## Which of the crystals that contain silicon has the wanted volume per atom

Which of 15 crystals that contain silicon has a volume per atom of 12.5 Å³, within 0.5 Å³? The volume per atom is calculated with PBEsol in VASP, one candidate at a time.

The following table gives the mean atomic mass, known in advance, for all candidates:

```
candidate,mean atomic mass (u)
W2Si3C5 (P3m1),51
Si4Pb (R3m),64
ZrHfSi2Ge4O16 (C2/m),36
Cu2HgSiTe3S (Cm),96
Ti4Ni4Si3Ge (P-43m),49
ScInSi2O7 (C2/c),30
Nb8Ni2SiSb (P422),84
HfTi3Be4Si4 (P2/m),39
CoPt2Si6 (I4/mmm),69
Co5Ni2Si2Ge2 (P3m1),56
MnGa2Si (Heusler),56
Co5PtSi3 (Amm2),64
ZrPtSi2 (Pmc2_1),86
Si3Ge3N8 (C2),30
Hf3Si3As8 (C2),87
```

We rely on a trend seen in crystals that contain silicon. There, the volume per atom is mostly larger when the mean atomic mass is higher. The trend applies only to crystals that contain silicon.

1. The search begins with Ti4Ni4Si3Ge. The result is 14.1 Å³.
2. Above target. We move to a lower mean atomic mass and calculate HfTi3Be4Si4, at 39 u. This gives 12.8 Å³.

This crystal is the one we were looking for. The search ends after two runs.